## Setting the density of RbHgBr3 (cubic perovskite) by varying the pressure

To find out at which pressure the density of RbHgBr3 (cubic perovskite) equals 5.46 g/cm³ to within 0.03 g/cm³, a series of r2SCAN calculations was run in VASP. Only the settings 0, 1, 2, 3 and 4 GPa were available for the runs.

The search begins at 2 GPa, where the result is 5.35 g/cm³. It is known that pressure raises the density. As the current value was too low, this pointed towards 4 GPa, and that run returned 5.61 g/cm³. From a linear estimate based on the last two runs, the target should be reached at about 2.8 GPa. Running at the nearest available setting, 3 GPa, gives 5.48 g/cm³. Finally, 3 GPa gives 5.48 g/cm³, meeting the target of 5.46 g/cm³ after three runs.

All the runs discussed so far are summarised below in the sequence in which they were performed.

```
pressure (GPa)  density (g/cm³)
2                          5.35
4                          5.61
3                          5.48
```